Which of 14 crystals that contain antimony has an elastic constant C33 of 117 GPa, within 3 GPa? Calculations in CP2K with optB88-vdW answer this, one candidate after another. The table below gives the volume per atom for each candidate. These values come from earlier calculations.

| candidate | structure | volume per atom (Å³) |
|---|---|---|
| AlGaSbAs | P3m1 | 26.904 |
| In2SbAs | R3m | 33.503 |
| AlInSbAs | P3m1 | 30.033 |
| Al2SbAs | R3m | 26.831 |
| AlIn2Sb2P | I-4m2 | 31.101 |
| AlGaInSb3 | P3m1 | 32.613 |
| BiSbTe2Se | R3m | 33.653 |
| InBSb2 | R3m | 27.544 |
| AlIn2Sb2As | I-4m2 | 32.289 |
| SnBiSbTe4 | R3m | 35.422 |
| GaAlSb2 | P-4m2 | 30.308 |
| BiSbBr6 | R3 | 35.364 |
| BiSbTeSe2 | R3m | 31.327 |
| GeSb2Te2S2 | R3m | 28.051 |

Earlier results for crystals that contain antimony help here. In them, volume per atom and elastic constant C33 mostly move in opposite directions. The choice of candidate follows from this.

BiSbBr6 is the first candidate. It gives an elastic constant C33 of 20 GPa. The value is too low. We therefore choose a crystal with a smaller volume per atom. That crystal is Al2SbAs, with 26.831 Å³. It gives 117 GPa. This value is close enough to 117 GPa. The search is complete after two runs.